At which biaxial strain in the (001) plane does the mean nearest-neighbour distance of BaS (rock salt) reach 3.207 Å, within 0.002 Å? We answer this with SevenNet-l3i5 calculations in SevenNet. Runs are possible only at 0, +0.5, +1 and +1.5 %.

At 0 %, the first run gives 3.229 Å. The starting setting was at the edge of the range, and its value is too high. So the search can only move one way. Next is +0.5 %, with a result of 3.220 Å. From a straight line through the last two points, the target lies at about +1.22 %. The run at +1 % gives 3.212 Å. A straight line through the last two runs reaches the target at about +1.31 %. The nearest available setting is +1.5 %. It gives 3.204 Å. The search ends without a match. The target of 3.207 Å sits between the results for +1 % and +1.5 %. These settings are adjacent, and neither result is close enough. The best is +1.5 %, giving 3.204 Å. Interpolating linearly gives an estimate of about +1.31 %.